Searching crystals of space group Im-3m that contain tungsten for a target Young's modulus

The search covers 10 crystals of space group Im-3m that contain tungsten. The goal is a Young's modulus of 195.3 GPa, within 7.0 GPa. One by one, candidates get an EAM calculation in LAMMPS 22 Jul 2025. Earlier calculations supply one number per candidate: its volume per atom. The table gives these numbers.

| candidate | volume per atom (Å³) |
|---|---|
| TaAg4W3 | 16.785 |
| CoW7 | 15.557 |
| Fe7W | 12.089 |
| Ti5W3 | 16.842 |
| TaW7 | 16.054 |
| Ta5W3 | 17.049 |
| Ta7W | 17.666 |
| Fe5W3 | 12.990 |
| Ag5W3 | 16.696 |
| Au7W | 17.286 |

The choice follows a trend seen in earlier results for crystals of space group Im-3m that contain tungsten. In these crystals, the Young's modulus mostly falls as the volume per atom rises. A larger volume per atom usually means a lower Young's modulus.

1. Fe7W comes first. It gives 242.7 GPa.
2. That is too high. So the next crystal should have a larger volume per atom. We pick Fe5W3, with 12.990 Å³. It gives 277.3 GPa.
3. This goes the wrong way. Fe5W3 did not follow the trend, which shows that the volume per atom alone does not decide. We continue. To bring the value down, we need a larger volume per atom. CoW7 has 15.557 Å³ and gives 356.6 GPa.
4. The result for CoW7 moved away from the target, against the rule of thumb. So the volume per atom is not all that counts. The search goes on. To bring the value down, we need a larger volume per atom. Ta7W has 17.666 Å³ and gives 198.6 GPa.

That is close enough to 195.3 GPa. The search among the crystals ends here.